The search concerns which of 11 crystals that contain selenium has a density of 5.684 g/cm³ to within 0.050 g/cm³. Candidates are evaluated one by one using LDA in GPAW 26.7.0.

For every candidate, the mean atomic mass is already available and is listed below.

| candidate | structure | mean atomic mass (u) |
|---|---|---|
| Hf3NbSe8 | C2/m | 105 |
| Zn2TeSe | P3m1 | 84 |
| BeSe | NiAs type | 44 |
| Mg6ZnCdSe8 | Cmmm | 60 |
| MgHgSe2 | P3m1 | 96 |
| MgPbSeS | R3m | 86 |
| GeSnSeS | P4/mmm | 76 |
| Zn2AlAgSe4 | I-42m | 73 |
| K5SeCl3 | P-62m | 42 |
| YNbSe4 | P-6m2 | 83 |
| MgHgSe2 | P-6m2 | 96 |

Candidates are selected on the basis that, for crystals that contain selenium, earlier results mostly link a higher mean atomic mass with a higher density. A value of 5.051 g/cm³ is obtained for Mg6ZnCdSe8, the first candidate. A higher mean atomic mass is sought next because the value is too low, and Zn2AlAgSe4, with a mean atomic mass of 73 u, gives 5.385 g/cm³. As the result is too low, GeSnSeS is calculated next, its mean atomic mass of 76 u being higher. It yields 5.654 g/cm³. The target of 5.684 g/cm³ is thus met by this crystal, and no further candidates were examined.